### Matching a wanted density in InAs (rock salt) by changing the biaxial strain in the (111) plane

For InAs (rock salt), I look for the biaxial strain in the (111) plane at which the density comes to 6.84 g/cm³, within 0.01 g/cm³, using r2SCAN in GPAW. I can run the calculations at -0.8, 0, +0.8 and +1.6 % and at no other settings.

I start at +1.6 % and get 6.78 g/cm³.

At this point the result is too low, and stretching a crystal usually lowers its density. That points to +0.8 %, and the run there gives 6.84 g/cm³. This lies within the tolerance, so I stop the search.